Share of Si replaced by Al needed for a given distance to the site's neighbours in Si7Ge (Cm)

The distance to the site's neighbours of Si7Ge (Cm) is to be brought to 2.45 Å, within 0.01 Å, by varying the share of Si replaced by Al. Each run is an r2SCAN calculation in VASP 6.6.1. Runs are possible only at the following settings: 0, 3.57, 7.14 and 14.29 %.

Starting at 7.14 %, the result is 2.43 Å. This is too low, and one run does not show which way to go. A second run at 0 % gives 2.36 Å. Wrong direction. Going to the other side, to 14.29 %, gives 2.45 Å. This matches the target of 2.45 Å within the tolerance, so the search ends after three runs.